### Pressure needed for a given volume per atom in H5C7 (P2_1)

Question: at which pressure does the volume per atom of H5C7 (P2_1) reach 7.514 Å³, within 0.100 Å³? Calculations with r2SCAN+D3(BJ) in the unnamed plane-wave code answer it. The accessible settings are limited to 0, 1.5, 3 and 6 GPa.

First run: 0 GPa, giving 9.414 Å³. So far the value is too high, and pressure lowers the volume per atom. Hence the next run uses 1.5 GPa. Result: 8.560 Å³.

A straight line through the last two runs reaches the target at about 3.3 GPa. The nearest available setting is 3 GPa, which gives 8.085 Å³. By a straight line through the last two points, the target lies at about 4.8 GPa. 6 GPa is nearest and gives 7.496 Å³. This matches the target of 7.514 Å³ within the tolerance, so the search ends after four runs.

Summary of all runs, in chronological order:

```
pressure (GPa)  volume per atom (Å³)
0                              9.414
1.5                            8.560
3                              8.085
6                              7.496
```